Which share of In replaced by Al gives InP (zinc blende) a maximum zone-centre vibration frequency of 430.2 cm⁻¹? We accept any result within 5.0 cm⁻¹. To find out, we run PET-OMAD-S calculations in UPET 0.3.1. Keep in mind that only a few settings are available. They are 0, 25, 50, 75 and 100 %.

At 50 %, the first calculation yields 408.5 cm⁻¹. The value falls short of the target. To learn which way to go, we need another point. At 75 % we obtain 420.0 cm⁻¹. The last two runs define a straight line. That line hits the target near 97 %. We run at 100 %, the nearest setting, and obtain 431.8 cm⁻¹. This result is within the tolerance. No more runs are needed.

Every run we made so far appears in the table below. The runs are listed from first to last.

| share replaced (%) | max. vibration at Γ (cm⁻¹) |
|---|---|
| 50 | 408.5 |
| 75 | 420.0 |
| 100 | 431.8 |